Among 9 crystals of space group R-3m that contain copper, one is sought whose density of states near the Fermi level equals 0.511 states/eV per atom to within 0.008 states/eV per atom. Calculations with PBE in Quantum ESPRESSO 7.5 are made for a single candidate at a time. Structural relaxation was carried out separately, with PBEsol, before the present calculations were run. The table below lists the known mean atomic mass of each candidate.

| candidate | mean atomic mass (u) |
|---|---|
| Cu2AgPt | 107.51 |
| InCu3O2 | 56.24 |
| NiCu2Ag | 73.41 |
| Al3Cu2 | 41.61 |
| NiCu3 | 62.33 |
| Co2Cu3 | 61.70 |
| Al2NiCu5 | 53.80 |
| AlCu | 45.26 |
| AlCu2Pt | 87.29 |

Previous results show a tendency, within crystals of space group R-3m that contain copper, for a higher mean atomic mass to go with a higher density of states near the Fermi level. This informs the order in which candidates are examined.

1. Starting with AlCu gives a density of states near the Fermi level of 0.310 states/eV per atom.
2. The result lies below the target. The next choice, NiCu2Ag, has a higher mean atomic mass of 73.41 u and gives 0.530 states/eV per atom.
3. The result lies above the target. The next choice, NiCu3, has a lower mean atomic mass of 62.33 u and gives 0.516 states/eV per atom.

With this the search is complete after three runs: this is the crystal required.